Finding the pressure that gives FeB4 (Pnnm) the wanted change in volume per atom

The goal is to find the pressure at which the change in volume per atom for FeB4 (Pnnm) comes to -1.69 %, within 0.10 %. I ran PBE calculations in SIESTA at several settings. For reference, the setup only allows runs at 2.5, 5, 7.5 and 10 GPa.

First run: 7.5 GPa, giving -2.70 %. Too low. With only one point it isn't clear which way to move, so I tried 2.5 GPa next and got -0.83 %. A straight line through the last two runs hits the target at about 4.8 GPa. The nearest setting available is 5 GPa, which gives -1.67 %. That's within the tolerance, so the search is done.